**Matching a wanted maximum gap near the Fermi level among point defects in crystals that contain silicon**

Which of 10 point defects in crystals that contain silicon has a maximum gap near the Fermi level of 3.77 eV, within 0.20 eV? To answer this, the candidates are calculated one at a time with r2SCAN in the unnamed plane-wave code. Earlier calculations give the distance to the site's neighbours for every candidate. They are listed below.

```
candidate    crystal structure                      defect  mean distance to neighbours (Å)
Li2SiO3                 Cmc2_1  Zn-doped, cell of 36 atoms                            2.178
SiO2                  P4_12_12  Pb-doped, cell of 24 atoms                            2.032
CdCu2SiTe4               I-42m  Se-doped, cell of 32 atoms                            2.495
CdCuAgSiTe4                I-4   V-doped, cell of 40 atoms                            2.593
Si3SnO8                   Immm  Ga-doped, cell of 48 atoms                            1.951
CdSiP2                   I-42d  Mo-doped, cell of 40 atoms                            2.365
CdCuAgSiS4                 I-4  Br-doped, cell of 32 atoms                            2.841
MgSiO3                    C2/c  Bi-doped, cell of 40 atoms                            2.090
VCoSi             half-Heusler  Fe-doped, cell of 48 atoms                            2.322
Si                        Cmcm  Mo-doped, cell of 36 atoms                            2.450
```

The choice is guided by earlier results. For point defects in crystals that contain silicon, those with a larger distance to the site's neighbours mostly show a smaller maximum gap near the Fermi level.

The search starts with Ga-doped Si3SnO8. It gives 4.41 eV. The result is too high. The next candidate is Pb-doped SiO2, with a larger distance to the site's neighbours of 2.032 Å. It gives 3.76 eV. This crystal fits. Two runs were made in all.